The aim is to find the biaxial strain in the (001) plane at which the volume per atom of ZrVSe4 (Pc) comes to 20.6 Å³, within 0.1 Å³. Calculations with PBEsol in the unnamed plane-wave code are used for this. Only the settings -3.6, -2.4, -1.2 and 0 % are available for runs.

Starting at 0 %, the result is 21.2 Å³. It is known that stretching a crystal usually gives it more volume. With the current value too high, this points to −1.2 % as the next setting, which gives 20.9 Å³. From a straight line through the last two points, about −2.4 % is expected to meet the target. The nearest setting is −2.4 %, and it gives 20.6 Å³. Since this is within the tolerance, the search is closed, having taken three runs in total.